## Matching a wanted formation energy across crystals of three elements

Target: a formation energy of −2.14 eV/atom within 0.10 eV/atom, among 15 crystals of three elements. Each candidate is calculated in turn with PBE+U in VASP.

From previous calculations, the candidates have the following volumes per atom:

| candidate | structure | volume per atom (Å³) |
|---|---|---|
| EuCd3Co2 | Cmcm | 21.07 |
| Mn3P2O8 | P2_1/c | 12.55 |
| Gd3FeSi3 | C2/m | 20.40 |
| LaFeO3 | R-3c | 12.40 |
| SmEu2Al | Imma | 33.25 |
| SrEuAu2 | Pnma | 29.56 |
| Rb4Cr2O5 | Cm | 24.47 |
| Cr2Al4O9 | Pbam | 11.01 |
| Eu2Au5C4 | Fmmm | 16.89 |
| V4InO10 | C2/m | 14.15 |
| Gd2Ga3Ru | P6_3/mmc | 19.40 |
| Na4Co3O6 | Cm | 14.49 |
| Mn2Ga2O5 | Ima2 | 11.40 |
| V2AlF9 | Cmcm | 14.91 |
| YCoF6 | P4_2/mcm | 12.26 |

The search is guided by earlier results for crystals of three elements: where the volume per atom is larger, the formation energy is mostly higher as well.

Mn3P2O8 first. Its formation energy comes out as −2.55 eV/atom. Since the result falls short, the next pick has a larger volume per atom: Na4Co3O6 at 14.49 Å³, yielding −1.50 eV/atom. Linear estimate for volume per atom: about 13.31 Å³. Next V4InO10, the nearest remaining at 14.15 Å³: −2.20 eV/atom. Match found after three runs: this crystal meets −2.14 eV/atom within tolerance.